### A search of lead-doped crystals for a given change in volume per atom

Task: find which of 15 lead-doped crystals has a change in volume per atom of 5.003 %, within 0.200 %. Change in volume per atom is calculated one candidate at a time with HSE06 in the unnamed code.

Earlier calculations provide the following distances to the site's neighbours for the candidates.

\begin{tabular}{lrrr}
\hline
candidate & crystal structure & defect & mean distance to neighbours (Å) \\
\hline
SiO2 & P4\_12\_12 & Pb-doped, cell of 24 atoms & 2.013 \\
TaAl3 & I4/mmm & Pb-doped, cell of 36 atoms & 2.896 \\
GeO2 & P4\_2/mnm & Pb-doped, cell of 24 atoms & 2.078 \\
GeSn4Te5 & I4 & Pb-doped, cell of 40 atoms & 3.185 \\
Ga2Te5 & I4/m & Pb-doped, cell of 56 atoms & 2.990 \\
CuBC4N4 & P-43m & Pb-doped, cell of 40 atoms & 2.606 \\
BaMg2Ge2 & I4/mmm & Pb-doped, cell of 25 atoms & 2.959 \\
CdGeP2 & I-42d & Pb-doped, cell of 40 atoms & 2.803 \\
CaF2 & fluorite & Pb-doped, cell of 48 atoms & 2.503 \\
La4InTe3 & I4/mmm & Pb-doped, cell of 32 atoms & 3.253 \\
Zn2GeSnAs4 & I-4 & Pb-doped, cell of 40 atoms & 2.681 \\
InPt7 & Fm-3m & Pb-doped, cell of 32 atoms & 2.842 \\
MoP & WC type & Pb-doped, cell of 36 atoms & 2.641 \\
Ti5Sn3 & P6\_3/mcm & Pb-doped, cell of 32 atoms & 2.938 \\
In2Si2O7 & C2/m & Pb-doped, cell of 33 atoms & 2.346 \\
\hline
\end{tabular}

Earlier results for lead-doped crystals show that those with a larger distance to the site's neighbours mostly have a smaller change in volume per atom. This guides the choice of the next candidate. The search starts with Pb-doped CaF2: change in volume per atom is 1.812 %. To raise the value, Pb-doped SiO2 (distance to the site's neighbours 2.013 Å, so smaller) is tried: 4.978 %. That meets the target within the tolerance. This crystal is the one sought, and the search ends here.